### How to screen crystals that contain arsenic for a target minimum direct gap

Using r2SCAN in VASP 6.6.1, we will calculate the minimum direct gap of 11 crystals that contain arsenic one by one until we find one at 3.630 eV, allowing a deviation of 0.100 eV. Earlier calculations give the mean nearest-neighbour distance of each candidate, listed in the table below.

| candidate | structure | mean nearest-neighbour distance (Å) |
|---|---|---|
| GaIn2As3 | Imm2 | 2.5203 |
| AlBAs2 | R3m | 2.1848 |
| Ga4CdAs4S | R3m | 2.4365 |
| BaHfAs2O8 | P-3m1 | 1.8133 |
| MgZnSi2As4 | I-4 | 2.4033 |
| AsF3 | Fm-3m | 2.3242 |
| In4AsP3 | Cm | 2.5671 |
| Al2Ga2As3P | Cm | 2.4114 |
| Tl3AsSe2S | Cm | 2.6473 |
| Al4SbAs2P | P-42m | 2.4545 |
| Al2GaSbAs2 | I-4m2 | 2.5077 |

Here a trend helps: among crystals that contain arsenic, a larger mean nearest-neighbour distance mostly goes with a smaller minimum direct gap, according to earlier results. This guides which candidate to try next. Starting with In4AsP3, the calculation yields 0.815 eV. That falls short, so the next candidate is BaHfAs2O8, with a smaller mean nearest-neighbour distance of 1.8133 Å. Its result is 4.679 eV. That is too high, so next is a crystal with a larger mean nearest-neighbour distance: AlBAs2, at 2.1848 Å. It gives 0.870 eV. So far the search has not found a match. From the results and the rule that guided the search, the crystal we want should have a mean nearest-neighbour distance between 1.8133 Å and 2.1848 Å, yet none of the remaining candidates falls in that range. The closest result came from BaHfAs2O8, with 4.679 eV.